## Selection of crystals of space group P6_3/mmc that contain nitrogen by bulk modulus

This memo describes a search among 12 crystals of space group P6_3/mmc that contain nitrogen for one with a bulk modulus of 72 GPa, within 10 GPa. Candidates are calculated one by one with PET-OMAD-S in UPET. Earlier calculations provide the formation energy for each candidate. These values are given in the following table.

| candidate | formation energy (eV/atom) |
|---|---|
| VZn3N3 | −0.24 |
| AlSn2N | 0.32 |
| TlCN2 | 0.36 |
| AlCN2 | −0.26 |
| Hf2SN2 | −1.90 |
| AlW2N | −0.11 |
| ScN | −1.97 |
| GaCN2 | 0.13 |
| NbMoN2 | −0.93 |
| GaSn2N | 0.26 |
| Hf4AlN3 | −1.56 |
| RuMoN2 | −0.13 |

Within crystals of space group P6_3/mmc that contain nitrogen, earlier results show a lower bulk modulus for most of those with a higher formation energy. This serves as a guide in choosing among the candidates.

For Hf4AlN3, the first candidate, the calculated bulk modulus is 186 GPa. The result lies above the target, so AlCN2 is taken next because of its higher formation energy of −0.26 eV/atom. It gives 193 GPa. The result for AlCN2 moved away from the target, contrary to the rule of thumb. This indicates that the formation energy is not the sole factor. The search continues. To lower the result, the next crystal has a higher formation energy: TlCN2, at 0.36 eV/atom. Its calculation gives 44 GPa. A linear estimate from the last two results places the target near a formation energy of 0.24 eV/atom. The closest remaining candidate is GaSn2N, at 0.26 eV/atom. Its result is 60 GPa. To raise the result, the next crystal has a lower formation energy: GaCN2, at 0.13 eV/atom. Its calculation gives 73 GPa. This is the crystal in question, and no further candidates are examined.